SrRu2PbO6 (I-42m): strain normal to the plane against biaxial strain in the (110) plane

Exercise: at which biaxial strain in the (110) plane does the strain normal to the plane of SrRu2PbO6 (I-42m) reach -1.1 %, within 0.1 %? We answer this with MACE-MPA-0 calculations in MACE 0.3.16. Consider only -1, -0.5, +0.5 and +1 %, since runs at any other setting are not possible here.

We begin at -0.5 % and obtain 0.6 %. With the value too high, the next setting is chosen on the side indicated by the fact that a crystal that is stretched in a plane usually gets thinner across it. This is +1 %, and the result is -1.1 %. This meets the target of -1.1 % within the tolerance. The search ends after two runs.